Search over pressure for N (Pa-3): the band gap should come to 13.271 eV within 0.100 eV. Calculations: DD-r2SCANH, VASP. All geometries come from a prior relaxation with HSE06+D3. Runs are limited to 0, 1.5, 3 and 4.5 GPa.

First run at 0 GPa: 14.821 eV. With the first run at one end of the range and its value too high, there is only one direction left to search. 1.5 GPa comes next and yields 13.829 eV. Drawing a straight line through the last two results gives about 2.3 GPa. 3 GPa is the nearest setting and yields 13.233 eV. That lies close enough to the target of 13.271 eV, and the search stops here after three runs.